This section searches for the strain along [001] under uniaxial stress at which Y9Sc2InN12 (C2/m) has a volume per atom of 14.150 Å³, within 0.010 Å³. The runs use PBE in VASP 6.6.1. At present, the runs are limited to 0, +1, +2 and +3 %.

First, at 0 %: 14.066 Å³. It is known that stretching a crystal usually gives it more volume. With the current value too low, the next setting is +1 %, and it gives 14.152 Å³. This is within the tolerance, so the search ends here. For exactly 14.150 Å³, interpolation between the runs gives a setting of about +0.98 %.